There are 11 films with (001) faces to choose from. The target is an ionisation energy of 6.678 eV, with a tolerance of 0.080 eV. The candidates are calculated one after another with PBEsol in GPAW 26.7.0. For each candidate, the band gap is already known from earlier work. The table shows these values.

```
candidate       crystal structure                     film  band gap (eV)
Si3Ge(001)                   P2/m         13.4 Å, H-capped          0.561
Rb2CaH3Br(001)                  –  15 Å, Br at the surface          3.391
BaBr2(001)                   Pnma                    9.9 Å          4.557
InS(001)                     Pnnm                    5.9 Å          0.737
Si(001)                      C2/m          4.7 Å, H-capped          1.735
CsBr(001)               rock salt                    3.6 Å          4.213
SiGe(001)                    C2/c          5.6 Å, H-capped          2.055
NaCl(001)               rock salt                   11.2 Å          5.053
AgF(001)                rock salt                    4.9 Å          0.158
Na4SnS4(001)              P-42_1c                    3.5 Å          2.232
PbS(001)                rock salt                    8.8 Å          0.832
```

The choice of candidate follows earlier results. For films with (001) faces, the band gap and the ionisation energy mostly rise together.

For the first run, I chose CsBr(001). Its calculated ionisation energy is 5.541 eV. Since the value is too low, the search moves to a larger band gap. The next candidate is NaCl(001), with 5.053 eV. It gives 6.721 eV. The target of 6.678 eV is met within the tolerance. The search over crystals took two runs.